Tuning the isotopically pure lattice thermal conductivity at 300 K of GaN (wurtzite) by pressure

For GaN (wurtzite), the question is which pressure gives an isotopically pure lattice thermal conductivity at 300 K of 345.40 W/(m K), with a tolerance of 3.00 W/(m K). The runs use PBEsol in VASP 6.6.1. Calculations are available only at 0, 2.5, 5 and 7.5 GPa.

At 7.5 GPa, the first calculation gives 367.29 W/(m K). At the first setting, which lies at the edge of the range, the value was too high. The search continues on the only side left, with 5 GPa, and the result is 347.07 W/(m K). The target is reached within the tolerance, and the search finishes here.